ZrTiSn2S8 (C2/m): finding the biaxial strain in the (001) plane that gives the wanted volume per atom

At which biaxial strain in the (001) plane does the volume per atom of ZrTiSn2S8 (C2/m) come to 21.861 Å³, within 0.080 Å³? We run PBEsol calculations in GPAW to find out. We restrict the search to -3.6, -2.4, -1.2 and 0 %, since the setup allows runs at these settings only.

The first result is 22.077 Å³, at 0 %. The current value is too high, and stretching a crystal usually gives it more volume. The next run therefore uses −2.4 % and returns 21.267 Å³.

By a linear estimate, the target lies at about −0.6 %. The run at −1.2 %, the nearest available setting, gives 21.674 Å³. The target of 21.861 Å³ lies between the results for −1.2 % and 0 %, two neighbouring settings, but neither result falls within the tolerance. The closest is −1.2 %, with 21.674 Å³. A straight line between the two results reaches the target at about −0.6 %.